Among 12 single layers, I looked for one with an effective hole mass of 0.695 mₑ (within 0.100 mₑ), calculating candidates one by one with LDA in GPAW. Structural relaxation was carried out separately, with r2SCAN+D3(BJ), prior to these calculations.

The table below gives the minimum direct gap of the candidates, taken from earlier calculations.

```
candidate,minimum direct gap (eV)
WMoSe4,1.5
CdCl2,3.9
BiSb5Te9,1.0
YCl3,4.8
HfPtSe2S2,0.9
GaSe,2.0
WS2,1.9
SiP2,1.5
Hf3SeS5,1.6
GaInS2,1.9
GeAs,1.5
PtSnS4,1.6
```

For single layers, previous results indicate that the minimum direct gap and the effective hole mass tend to rise together: where the minimum direct gap is larger, the effective hole mass is mostly larger as well. This informs the order of candidates.

The first candidate is GeAs, with a calculated effective hole mass of 0.378 mₑ. Too low, so WS2 was next, as its minimum direct gap of 1.9 eV is larger. The result was 0.664 mₑ. This is the crystal in question, and the search ends after two runs.